Which of 12 crystals that contain tin has a volume per atom of 13.54 Å³, within 0.70 Å³? To answer this, we calculate the volume per atom with PET-OMat-S in UPET 0.3.1, one candidate at a time. The following table lists the candidates together with their mean atomic mass, which is already known.

```
candidate             mean atomic mass (u)
Si7Ge8Sn (P-4m2)                      56.0
VGeSnC (P3m1)                         63.6
Ge4Sn (I-4m2)                         81.8
Be2GeSnAs4 (I-4)                      63.6
CdAg2SnTe2Se2 (Aem2)                 107.5
CuAuPd4Sn2 (Pmmm)                    115.5
Cd3SnSe4 (Cmmm)                       96.5
SiGe3Sn2 (Imm2)                       80.6
MgZnSn4O10 (Amm2)                     45.3
Si2GeSn (P-4m2)                       61.9
Mo2GeSnO8 (P4/mmm)                    42.6
GeSnTe2 (Cm)                         111.6
```

Among crystals that contain tin, earlier results show a general pattern: where the mean atomic mass is higher, the volume per atom is mostly larger as well. This helps guide the search.

The search starts with GeSnTe2, which gives 30.85 Å³. Too high. MgZnSn4O10, with a lower mean atomic mass of 45.3 u, comes next. It yields 13.59 Å³. That is close enough to 13.54 Å³, and the search ends with this crystal.